**Search over pressure for the mean nearest-neighbour distance of Ni7Si2Ge2 (P3m1)**

At which pressure does Ni7Si2Ge2 (P3m1) have a mean nearest-neighbour distance of 2.281 Å? Tolerance 0.002 Å. Runs use PBEsol in VASP 6.6.1. Settings are limited to 0, 3, 6 and 9 GPa. Other values cannot be run.

Started at 3 GPa. Result: 2.295 Å. So far the value is too high. We know that pressure usually brings the atoms closer together. That points to 9 GPa, which gives 2.275 Å. By a straight line through the last two points, the target lies at about 7.2 GPa. The run at 6 GPa, the closest setting available, gives 2.285 Å. None of the settings gives a result within the tolerance. The target, 2.281 Å, lies between the results of the neighbours 6 GPa and 9 GPa. 6 GPa is nearest, with 2.285 Å. A straight line between them gives about 7.2 GPa at the target.